The goal here is to find the strain along [0001] under uniaxial stress at which InAlN2 (R3m) has a mean nearest-neighbour distance of 1.9744 Å, within 0.0009 Å. We answer this with revTPSS, using VASP 6.6.1. Keep in mind that the settings are fixed in advance. Only -1.6, -0.8, 0, +0.8 and +1.6 % can be used.

The search begins with a run at 0 %, which gives 1.9788 Å.
We know that stretching a crystal usually moves its atoms apart. With the current value too high, this points to -1.6 % as the next setting, which gives 1.9700 Å.
A straight line through the last two runs reaches the target at about -0.80 %. The nearest available setting is -0.8 %, which gives 1.9742 Å.
This meets the tolerance, and the search finishes.

Here is an overview of all the runs, given in the same order as they were made.

| strain (%) | mean nearest-neighbour distance (Å) |
|---|---|
| 0 | 1.9788 |
| -1.6 | 1.9700 |
| -0.8 | 1.9742 |